At what strain along [001] under uniaxial stress does the minimum direct gap of ZrO2 (Pca2_1) come to 6.775 eV? A result within 0.004 eV is accepted, and each run is made with r2SCAN0 in VASP. The crystal structures had been relaxed with PBE before these calculations were made. The settings at which a calculation may be performed are restricted to -1.6, -0.8, 0, +0.8 and +1.6 %.

A starting value of 6.767 eV is obtained at 0 %. This is too low, and from a single run the direction of the next step cannot be known. A second run is therefore made at +1.6 %, giving 6.694 eV.

As the last step led away from the target, the next run is placed on the other side, at -1.6 %, giving 6.803 eV. The linear estimate from the last two runs is about -0.78 %. Since -0.8 % is the nearest available setting, it is chosen, and it gives 6.789 eV. Between -0.8 % and 0 %, which are neighbours among the available settings, the result passes through 6.775 eV. Neither value is within the tolerance, however. The setting 0 % comes closest, giving 6.767 eV. If a straight line is drawn between the two results, the target is met at about -0.29 %.